**Searching among films with (111) faces for a wanted surface energy**

The question here was which of the 14 films with (111) faces reaches a surface energy of 1.56 J/m² to within 0.08 J/m². I used PET-OMat-S in UPET 0.3.1 and calculated the candidates one after the other.

I started from earlier calculations of the mean nearest-neighbour distance, which I collected for all candidates in this table:

\begin{tabular}{lrrr}
\hline
candidate & crystal structure & film & mean nearest-neighbour distance (Å) \\
\hline
Ba(111) & fcc & 7.1 Å & 4.3824 \\
Co3Mo(111) & Cu3Au type & 8.2 Å & 2.4199 \\
Rb2S(111) & antifluorite & 4.5 Å & 3.3986 \\
Ni(111) & fcc & 4.0 Å & 2.4240 \\
Mn3Ge(111) & Cu3Au type & 8.3 Å & 2.5546 \\
CeB6(111) & Pm-3m & 7.1 Å & 1.8071 \\
Cu2O(111) & Pn-3m & 4.9 Å & 1.8419 \\
Ni3Cu(111) & Cu3Au type & 8.1 Å & 2.4659 \\
CeAl3(111) & Cu3Au type & 5.0 Å & 2.8663 \\
Nb(111) & bcc & 6.6 Å & 2.7178 \\
TiPt3(111) & Cu3Au type & 4.5 Å & 2.6043 \\
Co(111) & fcc & 18.0 Å & 2.4642 \\
In2Au(111) & antifluorite & 15.1 Å & 2.8752 \\
MgIn3(111) & Cu3Au type & 8.0 Å & 3.2514 \\
\hline
\end{tabular}

I chose the next candidate based on earlier results for films with (111) faces, where a larger mean nearest-neighbour distance usually comes with a lower surface energy.

My first calculation was for In2Au(111), with a result of 0.45 J/m².

This was too low, so I chose a crystal with a smaller mean nearest-neighbour distance next: Cu2O(111), whose mean nearest-neighbour distance is 1.8419 Å. It gave 0.81 J/m².

Since the result was below the target, I moved to a smaller mean nearest-neighbour distance and tried CeB6(111) (1.8071 Å), which gave 1.54 J/m².

I took this crystal as the answer, having made three runs.